This study searches 13 crystals of space group P-3m1 for a maximum zone-centre phonon frequency without LO shift of 137 cm⁻¹ within 20 cm⁻¹. Each candidate is evaluated in turn with PET-OMAD-S as implemented in UPET 0.3.1.

For each candidate, the mean atomic mass is available in advance and is shown below.

| candidate | mean atomic mass (u) |
|---|---|
| CsLi3S2 | 36.31 |
| Ge6SeS5 | 56.25 |
| Lu2Mg9Sc | 51.14 |
| HfMoN2 | 75.61 |
| Hf4Mo2CN5 | 82.33 |
| SrIn2H2 | 63.86 |
| HgPb2SeS2 | 126.35 |
| YGa5N6 | 43.46 |
| NbGaTe2 | 104.46 |
| NbMoN2 | 54.22 |
| AlIn2N3 | 49.77 |
| SnPb2Se3 | 128.34 |
| BaPb2As2 | 140.31 |

For crystals of space group P-3m1, earlier data suggest that the maximum zone-centre phonon frequency without LO shift is mostly lower where the mean atomic mass is higher, which is used to direct the search. The initial calculation, for HfMoN2, returns a maximum zone-centre phonon frequency without LO shift of 540 cm⁻¹. With the value too high, a higher mean atomic mass is sought, and HgPb2SeS2 (126.35 u) is selected. It returns 208 cm⁻¹. The last two results, joined by a straight line, point to a mean atomic mass of about 137.20 u. Among the candidates left, BaPb2As2 is nearest, with 140.31 u, and gives 141 cm⁻¹. This crystal therefore meets the criterion of 137 cm⁻¹, and the search concludes after three runs.